### Finding a wanted maximum zone-centre phonon frequency without LO shift among crystals that contain niobium

My question here is which of 10 crystals that contain niobium reaches a maximum zone-centre phonon frequency without LO shift of 585.9 cm⁻¹, with a tolerance of 20.0 cm⁻¹. I answered it by calculating candidates one after another with PET-OMAD-S in UPET.

For each candidate I already have the volume per atom from previous calculations, which the following table lists.

| candidate | structure | volume per atom (Å³) |
|---|---|---|
| TaNbIr6 | P-6m2 | 14.59 |
| TiTaNb2C2 | P3m1 | 13.51 |
| NaNbSe2 | P6_3/mmc | 19.99 |
| Ta2Nb2VN5 | C2/m | 10.15 |
| TaNb2VC4 | I-4m2 | 10.51 |
| NbAlCu2 | Heusler | 13.78 |
| NbBiO4 | P-4m2 | 12.18 |
| NbIrW2O8 | Cmmm | 11.16 |
| Nb4AlRuC2 | P-3m1 | 13.92 |
| Ti3NbSi4 | Pm | 14.65 |

For crystals that contain niobium, previous results indicate that the maximum zone-centre phonon frequency without LO shift is mostly lower when the volume per atom is larger. This tells me which candidate to take next.

I began with Ta2Nb2VN5, for which the maximum zone-centre phonon frequency without LO shift comes out as 652.0 cm⁻¹.

This is too high, so I turned to a crystal with a larger volume per atom: NbIrW2O8, whose volume per atom is 11.16 Å³. It gives 851.6 cm⁻¹.

The result for NbIrW2O8 does not follow the rule of thumb and lies further from the target. The volume per atom is therefore not the only factor, and I continue. Since the value exceeds the target, the next candidate should have a larger volume per atom. I chose TaNbIr6 (14.59 Å³) and obtained 217.4 cm⁻¹.

From the last two results, a linear estimate gives a volume per atom of about 12.60 Å³ for the target. The candidate left with the closest volume per atom is NbBiO4 (12.18 Å³), and it gives 576.9 cm⁻¹.

That matches the target of 585.9 cm⁻¹, and the search among the crystals is complete.